Searching among crystals that contain sodium for a prescribed formation energy

Which of 11 crystals that contain sodium has a formation energy of −2.4284 eV/atom, within 0.0900 eV/atom, is examined here with LDA in SIESTA, the formation energy being calculated for one candidate at a time. Earlier calculations provide the volume per atom for each candidate, as summarized below.

```
candidate    structure  volume per atom (Å³)
NaTaO2        P6_3/mmc                  10.4
NaZnHI2           Pmmm                  23.1
Na2O            rutile                  15.7
Na2Au2TeSe        P4mm                  22.0
NaSn2As2          R-3m                  24.9
NaBO2            I-42d                   8.2
Na2Li2TeSe         R3m                  23.8
Na2ZnSnSe3S         Cm                  24.1
NaTaS3            Amm2                  21.2
NaHS              Pbcm                  15.3
Na2TaNbO6          R-3                  11.5
```

In earlier results for crystals that contain sodium, crystals with a larger volume per atom were mostly found to have a higher formation energy, and this was taken into account in choosing the next candidate.

The first candidate is NaSn2As2, for which a formation energy of −0.2757 eV/atom is obtained. The value is too high, and Na2TaNbO6, having a smaller volume per atom of 11.5 Å³, is therefore examined. It gives −3.0637 eV/atom. A linear estimate from the two most recent results suggests a volume per atom of roughly 14.6 Å³. The closest candidate left is NaHS, at 15.3 Å³, which yields −0.8671 eV/atom. No further crystal was identified. From the results obtained so far and the rule used to guide the search, the desired crystal is expected to have a volume per atom between 11.5 Å³ and 15.3 Å³, yet none of the remaining candidates falls in this interval. The closest value was found for Na2TaNbO6, at −3.0637 eV/atom.